For 9 crystals of four elements I look for a maximum zone-centre phonon frequency without LO shift of 288.7 cm⁻¹, allowing 10.0 cm⁻¹. The maximum zone-centre phonon frequency without LO shift is calculated in UPET with PET-OMat-S, one candidate after another. From earlier calculations, the candidates have the mean nearest-neighbour distances shown here.

| candidate | mean nearest-neighbour distance (Å) |
|---|---|
| Pd3Pt2RuSi3 (Pm) | 2.43 |
| PtIrWMo (Pmm2) | 2.75 |
| NaLiZr4O8 (F-43m) | 2.17 |
| Hf2NiRuSi2 (R-3m) | 2.52 |
| CoNiPdRu (Pmmm) | 2.58 |
| ZnHgBiBr (P3m1) | 2.72 |
| MnFeCo3Pd3 (R-3m) | 2.65 |
| CaAlSbS (R3m) | 2.52 |
| TaGaCu4O8 (I-4m2) | 1.90 |

I choose candidates with the help of earlier results for crystals of four elements: in these, the mean nearest-neighbour distance and the maximum zone-centre phonon frequency without LO shift mostly move in opposite directions, so a larger mean nearest-neighbour distance points to a lower maximum zone-centre phonon frequency without LO shift. CaAlSbS comes first and gives 368.2 cm⁻¹. That is too high, so I turn to a crystal with a larger mean nearest-neighbour distance: MnFeCo3Pd3, whose mean nearest-neighbour distance is 2.65 Å. It gives 286.6 cm⁻¹. So this is the crystal the search was meant to find.